The task is to find the pressure at which Sb (R-3m) has a volume per atom of 29.6 Å³, within 0.1 Å³. I use PBEsol in the unnamed code for the calculations. I can only run the calculations at 0, 0.5, 1 and 2 GPa, so the answer must be picked from these settings.

At 0 GPa, the first result is 29.9 Å³. The value so far is too high. Since pressure lowers the volume per atom, I know which side to search on, and I try 1 GPa next. It gives 29.2 Å³.

I fit a straight line to the last two runs and read off about 0.43 GPa. The run at 0.5 GPa, the nearest available setting, gives 29.5 Å³. That is within the tolerance, which ends the search.